**Looking through crystals that contain nitrogen for a given refractive index**

I want to find which of 12 crystals that contain nitrogen has a refractive index of 2.41, within 0.04. I calculate the refractive index one candidate at a time with PBE in VASP 6.6.1. The geometries come from an earlier relaxation with PBEsol. Earlier calculations give the following minimum direct gap for the candidates:

<table>
<tr><th>candidate</th><th>minimum direct gap (eV)</th></tr>
<tr><td>AlBN2 (P-4m2)</td><td>3.059</td></tr>
<tr><td>Sc2InN3 (P-3m1)</td><td>2.112</td></tr>
<tr><td>MgSiN2 (Pna2_1)</td><td>4.546</td></tr>
<tr><td>Sc2GaN3 (P-3m1)</td><td>2.002</td></tr>
<tr><td>Li2SnN2 (P-3m1)</td><td>2.304</td></tr>
<tr><td>AlBN2 (C2)</td><td>2.647</td></tr>
<tr><td>GaN (wurtzite)</td><td>1.936</td></tr>
<tr><td>AlBN2 (P3m1)</td><td>5.021</td></tr>
<tr><td>ScAl2InN4 (P3m1)</td><td>1.600</td></tr>
<tr><td>MgSiN2 (I-42d)</td><td>3.699</td></tr>
<tr><td>Si2CN4 (P2_1/m)</td><td>2.432</td></tr>
<tr><td>BN (wurtzite)</td><td>8.304</td></tr>
</table>

I rely on a trend seen in earlier results for crystals that contain nitrogen: those with a larger minimum direct gap mostly have a lower refractive index. For Si2CN4, the first candidate, I get 2.18. That is too low, so I take a crystal with a smaller minimum direct gap: ScAl2InN4, with 1.600 eV. It gives 2.42. This is the crystal I was looking for.